This part of the work searches over biaxial strain in the (0001) plane for NaLiTaNbO6 (R3) until its band gap matches 3.05 eV to within 0.01 eV, using PBE calculations in Quantum ESPRESSO. Runs are only possible at 0, +1.2, +2.4 and +3.6 %.

At 0 %, the starting point, the result is 3.26 eV. A value that is too high from the very end of the range narrows things down to one side. Our next run therefore used +1.2 %, and it returned 3.20 eV. The linear estimate from the two most recent runs is about +4.2 %, so we went to the nearest available setting, +3.6 %. That gives 3.05 eV. We are now within the tolerance of the target, so no further runs are needed. In total the search took three runs.